This search looks for the biaxial strain in the (001) plane that gives Na4TeO5 (P-1) a mean nearest-neighbour distance of 2.133 Å, within 0.001 Å. Each run is a calculation with MACE-MPA-0 in MACE. Runs were possible at a fixed set of values, namely 0, +1.2, +2.4 and +3.6 %.

The search begins at 0 %, which gives 2.117 Å. A known effect guides the next step: stretching a crystal usually moves its atoms apart. The value so far is too low. So the search moves to +1.2 %. That run gives 2.125 Å.

A straight line through the last two runs reaches the target at about +2.4 %. The nearest available setting is +2.4 %, which gives 2.131 Å. The change went the right way without arriving. So the next run moves on to +3.6 %. It returns 2.133 Å. That counts as a match for 2.133 Å. The search stops after four runs.

For reference, the following table collects each run from the text in its original order.

```
strain (%)  mean nearest-neighbour distance (Å)
0                                         2.117
1.2                                       2.125
2.4                                       2.131
3.6                                       2.133
```